At what biaxial strain in the (100) plane does BPO4 (I-4) reach a minimum direct gap of 11.912 eV, within 0.030 eV? I addressed this with a series of GLLB-SC calculations in GPAW 26.7.0. All calculations start from structures that I relaxed previously with PBEsol. Calculations can be carried out only at the following settings: -1.5, 0, +1.5 and +3 %.

I began at 0 % and obtained 11.816 eV. With the result below the target and no direction yet known, I tried -1.5 % next, which gave 11.915 eV.

This lies within the tolerance around the target of 11.912 eV, so I ended the search after two runs. From the runs performed, I estimate that exactly 11.912 eV corresponds to about -1.45 %.